### Finding the biaxial strain in the (0001) plane that gives HfSnSe3S (P3m1) a chosen volume per atom

The biaxial strain in the (0001) plane is varied until the volume per atom of HfSnSe3S (P3m1), calculated with MACE-MPA-0+D3(BJ) in MACE, lies within 0.1 Å³ of 24.8 Å³. Calculations are available only at -2, -1, 0, +1 and +2 %.

At +2 %, the first run gives 25.6 Å³.
So far the result is too high, and stretching a crystal usually gives it more volume. The search therefore continues with +1 %, giving 25.1 Å³.
A linear estimate from the last two runs puts the target near +0.4 %. The closest available setting is 0 %, which gives 24.6 Å³.
The target of 24.8 Å³ falls between the results for the adjacent settings 0 % and +1 %, and neither is within the tolerance. Interpolation gives about +0.4 %. Of the settings available, 0 % is closest, with 24.6 Å³.

The table below lists all runs in the order in which they were made.

```
strain (%)  volume per atom (Å³)
2                           25.6
1                           25.1
0                           24.6
```